## Finding the share of Ga replaced by Al that gives GaSb (zinc blende) a target lattice parameter a

The target here is a lattice parameter a of 6.0616 Å for GaSb (zinc blende), accepted within 0.0030 Å. Runs at different values of the share of Ga replaced by Al are calculated with LDA in ABINIT until one meets it. No run can be made at settings other than 0, 25, 50, 75 and 100 %.

At 100 %, the first calculation gives 6.1026 Å. Because the first run was made at an extreme setting and came out too high, every remaining choice lies on one side of it. The workflow therefore moves to 50 %, and this run returns 6.0756 Å. The last two results define a straight line that reaches the target at about 24 %. Since the closest setting available is 25 %, the next run uses it and gives 6.0608 Å. That is close enough to the target of 6.0616 Å, and the search stops after three runs.